Crystals of space group I-4 screened by minimum direct gap

Which of 14 crystals of space group I-4 has a minimum direct gap of 4.83 eV, within 0.10 eV? The minimum direct gap is calculated with r2SCAN+rVV10 in the unnamed code, one candidate at a time. The mean nearest-neighbour distance of each candidate is known from earlier calculations:

| candidate | mean nearest-neighbour distance (Å) |
|---|---|
| Sc2TaVO8 | 1.866 |
| Sc2TaBiO8 | 1.993 |
| AlCu2BS4 | 2.068 |
| SiSnPb2P4 | 2.449 |
| Zr2SiGeO8 | 1.781 |
| Zr2TiGeO8 | 1.864 |
| GaAg2BS4 | 2.131 |
| Zr2GeSnO8 | 1.920 |
| ZnSnPbSe4 | 2.556 |
| Sc2TaNbO8 | 1.932 |
| Cd4HgTe5 | 2.821 |
| Zn2SiSnP4 | 2.317 |
| ZnSiPbSe4 | 2.408 |
| BeCdSn2P4 | 2.326 |

In crystals of space group I-4, as earlier results show, the minimum direct gap mostly falls as the mean nearest-neighbour distance rises: a larger mean nearest-neighbour distance goes with a smaller minimum direct gap. This guides the search.

The search starts with Zr2TiGeO8, which gives 3.95 eV.

The value lies below the target, so the next candidate needs a smaller mean nearest-neighbour distance. Zr2SiGeO8, with 1.781 Å, gives 4.87 eV.

This crystal meets the target, which ends the search after two runs.